Search over strain along [100] under uniaxial stress for a specified volume per atom of VSn3S8 (P2/m)

This memo sets out a search for the strain along [100] under uniaxial stress giving VSn3S8 (P2/m) a volume per atom of 21.02 Å³ within 0.01 Å³, using PBE+D3(BJ) calculations in VASP. Calculations can only be run at the following settings: -1.5, -0.75, 0, +0.75 and +1.5 %.

The initial run was made at -1.5 % and gave 20.97 Å³. The result stands too low, and stretching a crystal usually gives it more volume. On that basis 0 % is chosen next and gives 21.07 Å³. The last two runs, joined by a straight line, point to about -0.75 %. The run at -0.75 %, the nearest available, gives 21.02 Å³. This meets the target of 21.02 Å³ within tolerance. The search is complete after three runs.